Among 8 crystals that contain manganese, we look for one with a net spin moment per atom of 1.17 μB ± 0.04 μB. Candidates are calculated one by one with r2SCAN-L in VASP 6.6.1. Before these calculations, each structure was relaxed with PBEsol. Each candidate's density of states near the Fermi level, as found in earlier calculations, is given in the table.

```
candidate  structure  DOS within 0.2 eV of the Fermi level (states/eV per atom)
MnNiGe      P6_3/mmc                                                       0.65
MnGaNi2       I4/mmm                                                       0.39
MnNiSi      P6_3/mmc                                                       0.50
MnNiSn      P6_3/mmc                                                       0.60
Mn2Al3Co      P4/mmm                                                       0.41
BaMn2Sn2      I4/mmm                                                       0.33
BaMn2Si2      I4/mmm                                                       0.50
MnGaNi      P6_3/mmc                                                       0.57
```

For crystals that contain manganese, a higher density of states near the Fermi level has mostly gone with a larger net spin moment per atom in earlier results, and the choice follows this.

1. Starting with MnNiSi, the calculation gives 0.86 μB.
2. To raise the result, the next crystal has a higher density of states near the Fermi level: MnGaNi, 0.57 states/eV per atom, giving 1.10 μB.
3. A straight line through the last two results puts the target at a density of states near the Fermi level of about 0.59 states/eV per atom. Of those left, MnNiSn (0.60 states/eV per atom) is nearest and gives 1.16 μB.

This is the crystal sought, and the search stops here after three runs.